Finding the pressure that gives AlAs (zinc blende) a desired elastic constant C12

The aim here is to find the pressure at which AlAs (zinc blende) has an elastic constant C12 of 60.80 GPa to within 0.40 GPa. We address this with PBEsol in Quantum ESPRESSO 7.5. Runs are available at 0, 0.5, 1, 1.5 and 2 GPa and at no other settings.

The first run, at 0 GPa, gives 54.40 GPa.

Because the first run was already at a limit of the range and came out too low, the remaining choices all fall on one side. 0.5 GPa was next in line and produced 56.61 GPa.

From a straight line through the last pair of results, the target should be reached near 1.45 GPa. The nearest setting available to us is 1.5 GPa, and it yields 60.95 GPa.

The result falls within the tolerance, so this setting is the one we keep.